## Finding the pressure that gives CoNiTe2 (P-3m1) a wanted lattice parameter c

At which pressure does the lattice parameter c of CoNiTe2 (P-3m1) reach 5.206 Å, within 0.010 Å? This is answered with PBE calculations in Quantum ESPRESSO 7.5. Possible runs are restricted to the settings 0, 5, 10 and 20 GPa.

The first run, at 0 GPa, gives 5.294 Å. Current value: too high. Because pressure usually shortens the lattice parameters, the search moves toward 5 GPa. Result: 5.212 Å. That is close enough to the target 5.206 Å, and the search ends after two runs.